Using LDA in CP2K, I look for the biaxial strain in the (0001) plane at which MoTeSe (R3m) reaches a mean nearest-neighbour distance of 2.6017 Å, within 0.0020 Å. I can run calculations only at the following settings: -2.4, -1.2, 0, +1.2 and +2.4 %.

Starting at 0 %, I get 2.5841 Å.

My current result is too low, and stretching a crystal usually moves its atoms apart. I therefore chose +1.2 % and obtained 2.5924 Å.

Drawing a straight line through the last two results puts the target near +2.5 %. At +2.4 %, the nearest setting, I obtain 2.6014 Å.

This result lies within the tolerance of the target, and I stop after three runs.